In this example we search 10 crystals with the rock-salt structure for one with a maximum zone-centre phonon frequency without LO shift of 247 cm⁻¹, within 10 cm⁻¹. Each candidate's maximum zone-centre phonon frequency without LO shift is calculated in turn with PBEsol in VASP 6.6.1. Earlier calculations provide the following values of the bulk modulus for the candidates.

| candidate | bulk modulus (GPa) |
|---|---|
| AlN | 263.4 |
| KI | 12.2 |
| NiS | 157.6 |
| VC | 329.0 |
| KF | 33.9 |
| KBr | 15.5 |
| SiSn | 74.7 |
| ThC | 141.9 |
| AgBr | 52.5 |
| KCl | 18.6 |

We can use earlier results for crystals with the rock-salt structure here: those with a higher bulk modulus mostly have a higher maximum zone-centre phonon frequency without LO shift, so this guides the choice.

We start with KCl, whose maximum zone-centre phonon frequency without LO shift comes out as 139 cm⁻¹. The result is below the target, so the next candidate should have a higher bulk modulus. We choose SiSn, with 74.7 GPa, and get 202 cm⁻¹. If we draw a straight line through the last two results, the target falls at a bulk modulus of roughly 114.8 GPa. The closest remaining candidate is ThC (141.9 GPa), which gives 222 cm⁻¹. A linear estimate from the last two results suggests a bulk modulus of about 225.9 GPa. Among those left, AlN is nearest at 263.4 GPa. Its result is 466 cm⁻¹. The last two results define a straight line that reaches the target at a bulk modulus of about 154.3 GPa. NiS, with 157.6 GPa, is the closest of the remaining crystals, and it gives 252 cm⁻¹. That is close enough to the target of 247 cm⁻¹, so the search ends with this crystal.